Goal: find the pressure at which ScS (rock salt) has a mean nearest-neighbour distance of 2.5483 Å (±0.0030 Å). All runs used PW91 in Quantum ESPRESSO 7.5. Runs are only available at 0, 2, 4 and 8 GPa.

A first run at 0 GPa gives 2.6070 Å. The value is too high, and since pressure usually brings the atoms closer together, the next run uses 2 GPa. It gives 2.5903 Å. A straight line through the last two runs reaches the target at about 7.0 GPa. The nearest available setting is 8 GPa, which gives 2.5477 Å. Close enough to 2.5483 Å, so that ends the search after three runs.